**A search over biaxial strain in the (11-20) plane for a target volume per atom of K4HgP2 (R-3m)**

The question here is which biaxial strain in the (11-20) plane gives K4HgP2 (R-3m) a volume per atom of 34.65 Å³, within 0.04 Å³. We calculate the volume per atom with PBEsol, using VASP. Our runs are limited to the settings -0.5, 0, +0.5 and +1 %.

At +1 %, our first run yields 35.39 Å³.

The current value is too high, and stretching a crystal usually gives it more volume. The next setting is therefore 0 %. It returns 34.90 Å³.

We fit a straight line to the last two runs and find the target at roughly -0.51 %. Running at -0.5 %, the nearest available setting, gives 34.66 Å³.

The search stops here, with three runs in total, because this value matches 34.65 Å³ closely enough.